# Screening sheets that contain selenium for a wanted minimum direct gap

Out of 10 sheets that contain selenium, we want the one with a minimum direct gap of 1.1 eV within 0.1 eV. The minimum direct gap comes from PBE+D3(BJ) calculations in GPAW 26.7.0, done candidate by candidate. From earlier calculations we already know the mean nearest-neighbour distance of every candidate. Here they are:

\begin{tabular}{lrr}
\hline
candidate & form & mean nearest-neighbour distance (Å) \\
\hline
PdPtTe2Se2 & single layer & 2.588 \\
Bi2SbAsTe5Se & 2 layers & 2.943 \\
Ga3InSe4 & single layer & 2.498 \\
W3SeS5 & single layer & 2.422 \\
PtSe2 & single layer & 2.517 \\
Bi2Te2Se & 3 layers & 3.051 \\
Bi2Se3 & parallel, Se over Se & 2.898 \\
HfSeS & parallel, S over Hf & 2.587 \\
WSe2 & 4 layers & 2.535 \\
Sc3BiTe5Se & 2 layers & 2.814 \\
\hline
\end{tabular}

Among sheets that contain selenium, a larger mean nearest-neighbour distance mostly goes with a smaller minimum direct gap, according to earlier results. This tells us where to look first. Our first calculation is for Ga3InSe4: 1.9 eV. Above target, so we go to Sc3BiTe5Se, whose mean nearest-neighbour distance is larger at 2.814 Å. Result: 0.3 eV. The linear estimate says a mean nearest-neighbour distance of about 2.656 Å. We pick PdPtTe2Se2, whose mean nearest-neighbour distance of 2.588 Å is the closest available, and obtain 0.9 eV. From the two latest results, a straight line gives a mean nearest-neighbour distance of roughly 2.513 Å. Among those left, PtSe2 is nearest with 2.517 Å, and its result is 1.5 eV. Drawing a straight line through the last two points, we expect the target near a mean nearest-neighbour distance of 2.564 Å. So we take HfSeS (2.587 Å) and get 1.5 eV. Closing this search with no result. The mean nearest-neighbour distance we need lies between 2.587 Å and 2.588 Å, judging from the results and from the rule we used to choose candidates. There is no candidate left untried in that range. Our best result was 0.9 eV, obtained for PdPtTe2Se2.